The question for Ga3AlAs4 (Pm) is at which biaxial strain in the (001) plane its mean nearest-neighbour distance reaches 2.444 Å, within 0.002 Å. We answer it with PBEsol calculations in GPAW. It is worth keeping in mind that the runs are limited to a fixed set of settings, namely -2, -1, 0, +1 and +2 %.

Our first run is at 0 %. It gives 2.459 Å. As stretching a crystal usually moves its atoms apart, and the present value is too high, the search moves towards −2 %. With this setting we obtain 2.428 Å. A linear estimate based on the last two runs places the target at roughly −1.0 %. At −1 %, the closest setting we can use, the result is 2.443 Å. Since this lies within the tolerance, no further runs are needed. In total the search took three runs.